Sc4InN5 (R-3m): the biaxial strain in the (0001) plane that gives a chosen volume per atom

This section asks which biaxial strain in the (0001) plane gives Sc4InN5 (R-3m) a volume per atom of 11.144 Å³, within 0.030 Å³, and answers it with PBEsol calculations in Quantum ESPRESSO. Calculations can be done at -1.6, -0.8, 0, +0.8 and +1.6 % and at no other setting.

The search begins at 0 %, with a result of 11.427 Å³. It is known that stretching a crystal usually gives it more volume. With the current value too high, the search continues at −0.8 %, which yields 11.291 Å³.

The last two runs, joined by a straight line, point to about −1.66 %. At −1.6 %, the nearest setting available, the result is 11.154 Å³. The result lies close enough to 11.144 Å³, so the search stops after three runs.